Search for the biaxial strain in the (001) plane at which SrCaTi2O6 (I-42m) reaches a target band gap

This section describes a search for the biaxial strain in the (001) plane that brings the band gap of SrCaTi2O6 (I-42m) to 2.73 eV, with a tolerance of 0.01 eV. All runs use r2SCAN in the unnamed plane-wave code. Calculations can be performed only at -3.6, -2.4, -1.2 and 0 %.

At 0 %, a value of 2.59 eV is obtained in the first run. Because the first run was placed at the end of the available range and its value was too low, the search is restricted to the settings on one side. The next run uses -1.2 %, and 2.67 eV is obtained. A linear estimate places the target at about -2.1 %. Since -2.4 % is the nearest setting available, the next run is made there, with a result of 2.73 eV. With this result inside the tolerance, the search is complete after three runs.